# Finding the pressure at which MgCu2 (cubic Laves) reaches a given lattice parameter a

The target is a lattice parameter a of 6.87 Å for MgCu2 (cubic Laves), within 0.01 Å, and the setting to find is the pressure. The runs used PBEsol in the unnamed plane-wave code. Runs are possible only at 0, 3, 6, 9 and 12 GPa.

Starting at 0 GPa gives 6.94 Å.

The value so far is too high. Since pressure usually shortens the lattice parameters, the next run was 3 GPa, which gave 6.87 Å.

That is within the tolerance of the target, so the search ends here.